We look among 14 crystals that contain zinc for one with a Grüneisen parameter of 0.49, to within 0.07. Each candidate is calculated separately with PBEsol in Quantum ESPRESSO. Previous calculations provide the shear modulus for every candidate:

```json
[
  {"candidate": "MgZnCu2 (Heusler)", "shear modulus (GPa)": 38.24},
  {"candidate": "VZn3 (Cu3Au type)", "shear modulus (GPa)": 76.44},
  {"candidate": "LiZn (Fd-3m)", "shear modulus (GPa)": 30.94},
  {"candidate": "HgZnTe2 (R3m)", "shear modulus (GPa)": 17.38},
  {"candidate": "ZnNiAu2 (P4/mmm)", "shear modulus (GPa)": 52.36},
  {"candidate": "ZnHgS2 (P-4m2)", "shear modulus (GPa)": 22.83},
  {"candidate": "Y2ZnCu (Heusler)", "shear modulus (GPa)": 34.55},
  {"candidate": "ZnCdSe2 (P3m1)", "shear modulus (GPa)": 19.64},
  {"candidate": "HfZnAu2 (Heusler)", "shear modulus (GPa)": 22.56},
  {"candidate": "BaZn (R-3m)", "shear modulus (GPa)": 17.08},
  {"candidate": "MgZnO2 (R-3m)", "shear modulus (GPa)": 84.59},
  {"candidate": "ZnCdTeSe (R3m)", "shear modulus (GPa)": 17.60},
  {"candidate": "MgZnO2 (P-4m2)", "shear modulus (GPa)": 42.00},
  {"candidate": "Mg3ZnTe4 (P-43m)", "shear modulus (GPa)": 13.63}
]
```

We rely on a trend seen earlier for crystals that contain zinc: where the shear modulus is higher, the Grüneisen parameter is mostly larger as well. This helps decide which candidate comes next.

1. The calculation for ZnNiAu2, our first candidate, returns 2.63.
2. That is above the target, so the next candidate should have a lower shear modulus: Mg3ZnTe4, whose shear modulus is 13.63 GPa. It gives 0.47.

That result is within the tolerance, so this crystal is the one sought.